The aim is to establish, by LDA calculations in SIESTA, the pressure at which the band gap of AlGaAu2S4 (I-4) equals 0.53 eV to within 0.02 eV. Relaxed structures from PBE served as the starting point for these calculations. Calculations can only be run at the following settings: 0, 1.5, 3, 4.5 and 6 GPa.

The initial run was made at 0 GPa and gave 0.37 eV. The first result, taken at the end of the range, falls short of the target. That leaves settings on one side only, and 1.5 GPa is tried next, giving 0.45 eV.

A straight line through the last two runs reaches the target at about 3.0 GPa. The nearest available setting is 3 GPa, which gives 0.53 eV. The result is within tolerance of the target of 0.53 eV, and the search closes here.